# Biaxial strain in the (110) plane as a control on the strain normal to the plane of MnPt (P4/mmm)

The task: find the biaxial strain in the (110) plane at which MnPt (P4/mmm) has a strain normal to the plane of -1.03 %, within 0.10 %. We calculate with PBEsol in SIESTA 5.4.2. We restrict the search to -1, -0.5, +0.5 and +1 %, since these are the only settings at which a run is possible.

A first calculation at -0.5 % gives 0.47 %. So far the result is too high. We know that a crystal that is stretched in a plane usually gets thinner across it. This points us to +0.5 %, and the run there gives -0.51 %. We fit a straight line to the last two runs and read off about +1.03 %. The run at +1 %, nearest to that, gives -0.99 %. That value lies close enough to the target, -1.03 %, and we stop after three runs.